Target: a density of 13.47 g/cm³ for Hf6O (P-31c), tolerance 0.03 g/cm³. Variable: biaxial strain in the (0001) plane. Calculations: r2SCAN in the unnamed code. Only the settings -1, 0, +1 and +2 % can be run.

The first run, at +1 %, gives 13.09 g/cm³. Value so far: too low. Known behaviour: stretching a crystal usually lowers its density. Next setting: 0 %, result 13.28 g/cm³.

By a linear estimate, the target lies at about -1.0 %. Running at the nearest available setting, -1 %, gives 13.47 g/cm³. The target of 13.47 g/cm³ is met within tolerance, and the search stops here.